At which strain along [0001] under uniaxial stress does the uniaxial stress of Al2AsP (R3m) reach 3.368 GPa, within 0.300 GPa? Calculations with GFN1-xTB in tblite answer this. Runs can only be done at -3, -1.5, +1.5 and +3 %.

At +1.5 %, the first value is 1.645 GPa.
The current result is too low, and more stretching needs more tensile stress. The search therefore continues with +3 %, which gives 3.242 GPa.
This is within the tolerance. The search is complete.